Matching a required ionisation energy within films with (11-20) faces

We search 10 films with (11-20) faces for one with an ionisation energy of 4.87 eV to within 0.06 eV, computing each candidate in turn with HSE06 in VASP. The structures used here were obtained from an earlier relaxation with PBEsol. The table lists the band gap for every candidate, taken from previous calculations.

| candidate | crystal structure | film | band gap (eV) |
|---|---|---|---|
| ZnBe3Se2S2(11-20) | R3m | 7.2 Å | 3.55 |
| CdHgSeS(11-20) | – | 8 Å, Se at the surface | 2.23 |
| GaCuTeS(11-20) | R3m | 4.0 Å | 2.59 |
| GeSnTeS(11-20) | R3m | 6.2 Å | 0.67 |
| Zn2CdTe2Se(11-20) | P3m1 | 6.4 Å | 2.50 |
| MgGeN2(11-20) | P3m1 | 4.8 Å | 1.99 |
| Cd2HgTe2Se(11-20) | P3m1 | 9.0 Å | 1.81 |
| ZnCd2Te3(11-20) | P3m1 | 4.5 Å | 2.89 |
| Cd2HgSeS2(11-20) | P3m1 | 4.2 Å | 2.66 |
| AlGaInSb3(11-20) | P3m1 | 6.6 Å | 0.55 |

Guided by earlier results for films with (11-20) faces, in which the ionisation energy is mostly higher where the band gap is larger, the search proceeds accordingly.

Starting with Zn2CdTe2Se(11-20), we obtain an ionisation energy of 5.91 eV.

This is too high, so a crystal with a smaller band gap follows: GeSnTeS(11-20), with 0.67 eV. It gives 4.66 eV.

Too low: the next candidate needs a larger band gap. Cd2HgTe2Se(11-20), at 1.81 eV, yields 5.73 eV.

Within the candidate set, the search yields no hit. The expected band gap of the wanted crystal, inferred from the results and the guiding rule, lies between 0.67 eV and 1.81 eV. No untried candidate falls in this range. The closest computed value is 4.66 eV, for GeSnTeS(11-20).